We determine the biaxial strain in the (10-10) plane at which the volume per atom of NbMo2N3 (P-6m2) reaches 10.156 Å³, within 0.010 Å³, using r2SCAN calculations in VASP. Calculations are available only at -1, -0.5, 0, +0.5 and +1 %.

The first run, at 0 %, gives 10.271 Å³.
It is known that stretching a crystal usually gives it more volume. As the result was too high, the search moved to -1 % and obtained 10.156 Å³.
This result lies within the tolerance, which ends the search after two runs.